Which of 11 crystals with the rutile structure has a density of states near the Fermi level of 1.64 states/eV per atom, within 0.02 states/eV per atom? Candidates are calculated one after another with PBEsol, run in FLEUR. Prior to these calculations, all structures had been relaxed with PBE. Listed below is the mean atomic mass of each candidate, known beforehand.

| candidate | mean atomic mass (u) |
|---|---|
| RuO2 | 44.4 |
| V2N | 38.6 |
| VO2 | 27.6 |
| NbO2 | 41.6 |
| IrO2 | 74.7 |
| Hg2B | 137.3 |
| MgO2 | 18.8 |
| Ti2N | 36.6 |
| Ag2B | 75.5 |
| Zr2N | 65.5 |
| MoO2 | 42.6 |

Among crystals with the rutile structure, a higher mean atomic mass has mostly gone with a lower density of states near the Fermi level in earlier results. The choice is guided by this.

1. The first candidate is Ag2B, with a density of states near the Fermi level of 0.37 states/eV per atom.
2. To bring the result up, MgO2 is calculated next, with a lower mean atomic mass of 18.8 u. It gives 1.63 states/eV per atom.

The target of 1.64 states/eV per atom is met by this crystal. The search is complete after two runs.